The target is a mean nearest-neighbour distance of 2.83 Å ± 0.01 Å for ScIr (CsCl type). The share of Ir replaced by Ag is varied, and each setting is evaluated with PBEsol in VASP. No settings other than 0, 33.3, 66.7 and 100 % are accessible in the calculations.

An initial calculation at 33.3 % resulted in 2.79 Å.

As the result lies below the target and the trend is not yet known, a second point was calculated at 0 %, with the result 2.76 Å.

A linear estimate from the last two results places the target near 78 %. The closest available setting is 66.7 %, which gave 2.83 Å.

With this result inside the tolerance, the search was concluded after three runs.

The following table collects every run described in this section, ordered as they were made.

```
share replaced (%)  mean nearest-neighbour distance (Å)
33.3                                               2.79
0                                                  2.76
66.7                                               2.83
```